The aim of this part was to find the strain along [110] under uniaxial stress at which the volume per atom of Fe6Ni5Pt (P4/mmm) reached 11.855 Å³, within 0.005 Å³. To answer this, calculations were run with PBE in VASP. For this question, the available settings were -1.6, -0.8, 0, +0.8 and +1.6 %, and each run used one of these values.

The first run, at 0 %, gave 11.834 Å³. At this point the value was too low. From physics, stretching a crystal usually gives it more volume. Following this, +1.6 % was run next and gave 11.883 Å³. From a straight line through the two most recent runs, the target lay at about +0.69 %. The next run was made at +0.8 %, the nearest available setting, and gave 11.857 Å³. This met the target of 11.855 Å³ within the tolerance, so the search was complete.